Setting the density of ErSb (rock salt) by means of the biaxial strain in the (111) plane

To find the biaxial strain in the (111) plane that gives ErSb (rock salt) a density of 8.23 g/cm³ within 0.01 g/cm³, I ran a series of SevenNet-l3i5 calculations with SevenNet 0.13.0. Only a fixed set of settings could be run, namely -2, -1, 0, +1 and +2 %.

At -1 %, the first calculation yielded 8.29 g/cm³. It is known that stretching a crystal usually lowers its density. Because the current value was too high, this pointed to 0 % as the next setting, and the run there gave 8.23 g/cm³. This falls within the tolerance, and the search was complete.